Share of Pb replaced by Sn as a means of setting the formation energy of HgPb3Te3Se (Amm2)

The aim is to find, by calculation with PBEsol in VASP, the share of Pb replaced by Sn for which the formation energy of HgPb3Te3Se (Amm2) equals -0.2976 eV/atom within 0.0020 eV/atom. Calculations are available at 0, 33.3, 66.7 and 100 % and at no other settings.

At 100 %, the starting point, the result is -0.2511 eV/atom. The first run was placed at one end of the range of settings, and its result came out too high. Only settings on one side are left to try, so the search moves to 66.7 %, which gives -0.2673 eV/atom.

A linear estimate from the last two results puts the target near 4 %. The closest setting that can be used is 0 %, where the result is -0.2990 eV/atom. With this result inside the tolerance, the search stops here, having taken three runs.

Gathered here, in the order of their execution, are all the runs described in this section.

| share replaced (%) | formation energy (eV/atom) |
|---|---|
| 100 | -0.2511 |
| 66.7 | -0.2673 |
| 0 | -0.2990 |